At which share of S replaced by Se does the mean nearest-neighbour distance of Cd2TeS (P3m1) come to 2.6471 Å, within 0.0040 Å? Calculations with PBEsol in VASP are used to answer this. Only the following settings can be computed: 0, 25, 50, 75 and 100 %.

At 25 %, the first calculation gives 2.6133 Å. Since the result is too low and the direction of change is unknown from one point, a run at 50 % is added. It yields 2.6277 Å. The last two runs define a straight line that meets the target at about 84 %. Running at the nearest available setting, 75 %, gives 2.6488 Å. The value falls inside the tolerance, which ends the search.